This section follows a search for the biaxial strain in the (0001) plane that gives SiC (P6_3mc) a minimum direct gap of 3.105 eV, within 0.010 eV, the minimum direct gap being calculated with LDA in Quantum ESPRESSO 7.5. At our disposal are runs at the settings -3.6, -2.4, -1.2 and 0 % and at no others, and it is within this set that the answer has to be found.

We begin at 0 %, where the calculation gives 3.315 eV.

The search began at an end of the available settings, where the result proved too high. With every remaining option on the opposite side, the natural next step was -1.2 %, and it produced 3.267 eV.

Moving on in the same direction, as the last step did not go far enough, we reach -3.6 %, where the calculation gives 3.110 eV.

The value is within the tolerance, so the search stops at this point.